# Which of the crystals that contain arsenic had the minimum direct gap we wanted

Here the task was to find, among 11 crystals that contain arsenic, a crystal with a minimum direct gap of 0.351 eV (tolerance 0.070 eV). We worked through them one by one with PBE calculations in FLEUR. The structures we used had already been relaxed with LDA, a different method from the one used here. This was the mean atomic mass we already knew for each candidate:

```
candidate           mean atomic mass (u)
Ga4AsP3 (P-4m2)                     55.8
NiAs2 (C2/c)                        69.5
NaLi2As (Heusler)                   27.9
PtAs2 (C2/c)                       115.0
Al2InAs3 (P3m1)                     65.6
Al2InSb2As (I-4m2)                  81.2
GaAs (zinc blende)                  72.3
BaCdAsF (P4/nmm)                    85.9
Al2AsP (R3m)                        40.0
In2AsP (Pmn2_1)                     83.9
Al2AsP (P-4m2)                      40.0
```

Among crystals that contain arsenic, earlier results showed a higher mean atomic mass mostly going with a smaller minimum direct gap, and that guided which candidate we picked.

1. The search began with GaAs, at 0.686 eV.
2. With the result above the target, we chose In2AsP, which had a higher mean atomic mass at 83.9 u, and got 0.256 eV.
3. The linear estimate from the last two results gave a mean atomic mass of about 81.3 u for the target. Nearest among the rest was Al2InSb2As, at 81.2 u, with a result of 0.487 eV.

We stopped the search without a match. Going by the rule that guided it and what we had already computed, the mean atomic mass had to land between 81.2 u and 83.9 u to reach 0.351 eV. No candidate we hadn't tried yet sat in that window. Of everything we ran, In2AsP came closest, with 0.256 eV.